We ask what biaxial strain in the (010) plane brings the band gap of ZnPbS2 (Cm) to 0.947 eV, allowing a deviation of 0.006 eV. The answer is sought through calculations with PBEsol in SIESTA. The calculations, however, can be carried out only at the settings -1.5, -0.75, 0, +0.75 and +1.5 %, and the answer must therefore be sought among these values.

A first calculation at 0 % yields 0.907 eV.

This is too low, and since a single run does not show which way to go, a second run is made at -0.75 %. It gives 0.862 eV.

Taking the last two results as lying on a straight line gives an estimate of about +0.67 % for the target. The closest setting available is +0.75 %, where the calculation gives 0.926 eV.

A linear estimate from the last two results places the target at about +1.24 %, so the next run is made at +1.5 %, the closest setting available, and gives 0.951 eV.

With this value inside the tolerance, the search comes to an end.